### Finding the biaxial strain in the (001) plane at which BAs (zinc blende) reaches a target volume per atom

This search varies the biaxial strain in the (001) plane for BAs (zinc blende) until its volume per atom comes within 0.050 Å³ of 13.874 Å³. Each run uses PBEsol in Quantum ESPRESSO 7.5. Runs are possible only at -2.4, -1.2, 0, +1.2 and +2.4 %.

At 0 %, the first result is 13.657 Å³. The current result is too low. It is known that stretching a crystal usually gives it more volume. This points to +1.2 %, which gives 13.898 Å³. With this result inside the tolerance, the search ends. It takes two runs in all. The runs, interpolated, place exactly 13.874 Å³ at roughly +1.08 %.